Adjustment of the density of Ta2O5 (C2/c) by variation of share of Ta replaced by V

The aim is to find the share of Ta replaced by V at which the density of Ta2O5 (C2/c) reaches 7.6 g/cm³, within 0.2 g/cm³. This is determined by calculations with r2SCAN in VASP 6.6.1. Of all conceivable settings, runs are possible only at 0, 25, 50, 75 and 100 %.

The first setting tested was 0 %, giving 8.7 g/cm³.
A value that was too high was obtained with the first run, which used an extreme setting. Settings on one side only are left to be tried. 25 % was run next and yielded 7.7 g/cm³.
This is within the tolerance of the target, and the search was ended after two runs.